**Finding the biaxial strain in the (10-10) plane at which ScInN2 (R-3m) reaches a target minimum direct gap**

We want to know at which biaxial strain in the (10-10) plane the minimum direct gap of ScInN2 (R-3m) comes to 2.734 eV, allowing 0.030 eV either way. r2SCAN calculations in VASP 6.6.1 will tell us. All calculations start from structures relaxed beforehand with PBEsol. You can only run the calculation at the following settings: 0, +1, +2 and +3 %.

We start at 0 % and get 3.098 eV. With +2 %, the next run gives 2.734 eV. This is the only direction left, because the first run used the last setting at one end of the range and its value was too high. This lies within the tolerance of the target, so no further runs are needed.